We search for the biaxial strain in the (0001) plane that gives YCo3 (R-3m) a mean nearest-neighbour distance of 2.5251 Å within 0.0007 Å. The mean nearest-neighbour distance is calculated with PET-OMat-S in UPET. Only the settings -2.4, -1.6, -0.8 and 0 % are available for calculation.

Starting at 0 %, the result is 2.5404 Å. The last result was too high. The relevant physical fact is that stretching a crystal usually moves its atoms apart. Accordingly, −0.8 % was chosen next. This run gave 2.5374 Å.

The direction was right, but the step was short. At −1.6 %, further on, the result is 2.5344 Å. The change was in the right direction but too small. A run further on, at −2.4 %, gives 2.5255 Å. The target is met within the tolerance. The search ends with this run.

Every run described above appears in the table below, listed in the order it was made.

```
strain (%),mean nearest-neighbour distance (Å)
0,2.5404
-0.8,2.5374
-1.6,2.5344
-2.4,2.5255
```